## The minimum optical phonon frequency of MoSO (half-Heusler) and the shear strain between [001] and [110] that delivers it

At what shear strain between [001] and [110] does the minimum optical phonon frequency of MoSO (half-Heusler) reach 289.76 cm⁻¹, to within 0.80 cm⁻¹? Calculations with PET-OMat-S in UPET 0.3.1 answer the question. Any answer has to come from a short list, since runs are available at 0, +1.8, +3.6 and +5.4 % and nowhere in between.

The first run, at 0 %, gives 305.66 cm⁻¹. The search began at an extreme setting, and the result came out too high. That leaves settings on one side only. Trying +3.6 % next gives 295.82 cm⁻¹. A straight line through the last two runs reaches the target at about +5.8 %. The nearest available setting is +5.4 %, which gives 289.58 cm⁻¹. That lies within the tolerance, and no further runs are needed.